Adjusting thickness of a film with (010) faces to set the band gap of CdSiN2 (Pna2_1)

Target: band gap of CdSiN2 (Pna2_1) equal to 1.53 eV, tolerance 0.01 eV. Variable: thickness of a film with (010) faces. Method: LDA. Program: CP2K 2026.2. Runs are available only at the following settings: 6.7, 10, 13.3 and 16.7 Å.

Starting at 10 Å, the result is 1.58 eV. Result too high. To establish the direction, the next run is at 16.7 Å: 1.64 eV. Reversing direction, the run at 6.7 Å gives 1.53 eV. The search is terminated: the tolerance is satisfied after three runs.